The aim is to identify one of 12 crystals that contain chlorine with a density of 6.48 g/cm³, accurate to 0.20 g/cm³, and PET-OMat-S calculations in UPET are carried out candidate by candidate. The following table records the mean atomic mass, already known for every candidate.

| candidate | structure | mean atomic mass (u) |
|---|---|---|
| Cs2MnAuCl6 | P-3m1 | 73 |
| Ce3TaCl3O6 | P6_3/m | 62 |
| Na2ClF | P4/mmm | 25 |
| Cd2BiCl | R-3m | 117 |
| Cs2AgSbCl6 | Fm-3m | 71 |
| RbKInCuCl6 | F-43m | 52 |
| MgHCl | P6_3/mmc | 20 |
| Na5I2Cl3 | C2/m | 48 |
| GaCuAsCl | I2_12_12_1 | 61 |
| Tl3SbCl6 | Fm-3m | 95 |
| Cs2ScInBrCl5 | I4mm | 68 |
| Cs3RbCl4 | I4/mmm | 78 |

Among crystals that contain chlorine, earlier results indicate that a higher mean atomic mass mostly goes together with a higher density, which served as a guide in selecting the next candidate.

1. The first candidate is MgHCl, whose density comes out as 1.67 g/cm³.
2. Too low a result leads next to Cd2BiCl, whose mean atomic mass of 117 u is higher, and the calculation gives 6.62 g/cm³.

This crystal is therefore the one that was sought, and the search ended there.